Screening of crystals that contain oxygen for a chosen volume per atom

Among 12 crystals that contain oxygen, we search for one with a volume per atom of 13.947 Å³ within 0.200 Å³. Candidates are computed one by one using PBEsol in VASP 6.6.1.

Each candidate's mean atomic mass, available beforehand, is tabulated below.

| candidate | mean atomic mass (u) |
|---|---|
| Sc2ZnO4 (spinel) | 31 |
| BaCaPb2O6 (P4/mmm) | 69 |
| RbInPdO3 (Imm2) | 59 |
| HfSnO4 (Imma) | 60 |
| LiLa4GaO8 (C2/m) | 54 |
| TaNbAg2O6 (P4/m) | 59 |
| Nb2WMoO10 (P-4m2) | 45 |
| Ba3Ta2PbO9 (P-3m1) | 75 |
| RuWO4 (P-42_1m) | 58 |
| K3TaNb2O9 (Amm2) | 42 |
| ZrNb2GeO8 (Pmm2) | 40 |
| MnZn5O6 (P3m1) | 40 |

For crystals that contain oxygen, earlier results show that a higher mean atomic mass mostly goes with a larger volume per atom. This trend guides the choice of the next candidate.

1. First in line is ZrNb2GeO8, with a volume per atom of 10.641 Å³.
2. Since the value is too low, BaCaPb2O6 is tried next, having a higher mean atomic mass of 69 u. It yields 15.275 Å³.
3. From a straight line through the two latest points, the target lies near a mean atomic mass of 61 u. We calculate HfSnO4, at 60 u, and obtain 15.116 Å³.
4. A lower mean atomic mass is needed, and Nb2WMoO10 (45 u) is calculated next, returning 13.957 Å³.

This crystal is the one sought, and the search ends after four runs.